At which strain along [100] under uniaxial stress does the transverse strain of RbLiSe (P4/nmm) reach -0.532 %, within 0.060 %? We answer this with PET-OMat-S+D3(BJ) calculations in UPET 0.3.1. Our choice is restricted to -2.4, -1.2, +1.2 and +2.4 %, because these are the only settings at which a run can be done.

We start at +1.2 % and obtain -0.295 %.

At this point the value is too high. Recall that a crystal that is stretched in one direction usually shrinks across it. Following this, we move to +2.4 %, which gives -0.574 %.

With this, we are within the tolerance of the target, and no further runs are needed.

To hit -0.532 % exactly, interpolation between the runs suggests about +2.22 %.